Using vdW-DF-cx in SIESTA 5.4.2, I searched for the biaxial strain in the (001) plane that brings the mean nearest-neighbour distance of CdHg4Te5 (I-4m2) to 2.8316 Å, within 0.0008 Å. Runs can be done at -3.6, -2.4, -1.2 and 0 % and at no other setting.

The search began at −2.4 %, with a result of 2.8263 Å. The current value is too low. Stretching a crystal usually moves its atoms apart, so I chose −1.2 % as the next setting. It gave 2.8314 Å. Since this lies within the tolerance, no further runs were needed. The search took two runs in total.